### Finding the share of Sn replaced by Si that gives Sn4Se7S (C2) a chosen mean nearest-neighbour distance

The question is at which share of Sn replaced by Si the mean nearest-neighbour distance of Sn4Se7S (C2) reaches 2.252 Å, within 0.007 Å. Calculations with r2SCAN in the unnamed plane-wave code answer it. The calculations cover only the settings 0, 25, 50, 75 and 100 %.

The search starts at 25 %. This gives 2.402 Å. This lies above the target. To find the direction, a second run is made at 75 %. The result is 2.270 Å. The value moved toward the target but did not reach it. So the next run is at 100 %, further along. It gives 2.253 Å. This meets the target of 2.252 Å within the tolerance. The search is complete.